I want to find which of 14 crystals of space group P-42m has a shear modulus of 37 GPa, within 3 GPa. I calculate the shear modulus for one candidate at a time with PET-OMAD-S in UPET. Earlier calculations give the following mean nearest-neighbour distances for the candidates:

| candidate | mean nearest-neighbour distance (Å) |
|---|---|
| Ga3InTl4Se8 | 2.6567 |
| Si14GeC | 2.2223 |
| TaNbCu6Se8 | 2.4296 |
| Al6GaBN8 | 1.8101 |
| Li3PSe2S2 | 2.2533 |
| In4SbAsP2 | 2.6094 |
| AlGa2InSb4 | 2.6792 |
| Al2GaInN4 | 1.9461 |
| In4AsPN2 | 2.3093 |
| Ag2HgI4 | 2.7972 |
| AlGaIn2As4 | 2.5135 |
| Na2CaYCuS4 | 2.5241 |
| AlGaIn2Sb4 | 2.7067 |
| ZnAl2Te4 | 2.6418 |

Earlier results for crystals of space group P-42m show that those with a larger mean nearest-neighbour distance mostly have a lower shear modulus. I use this to choose the next candidate.

Candidate 1 is Ag2HgI4. Result: 5 GPa.

Too low. I moved to AlGaIn2As4, whose mean nearest-neighbour distance is smaller (2.5135 Å), and got 29 GPa.

By a straight line through the last two points, the target lies at a mean nearest-neighbour distance of about 2.4189 Å. Of the candidates left, TaNbCu6Se8 is closest with 2.4296 Å. It gives 22 GPa.

TaNbCu6Se8 went the wrong way, contrary to the rule of thumb. Clearly the mean nearest-neighbour distance is not the only factor. To bring the value up I chose In4AsPN2, whose mean nearest-neighbour distance of 2.3093 Å is smaller. Its result is 37 GPa.

Close enough to 37 GPa. This is the one.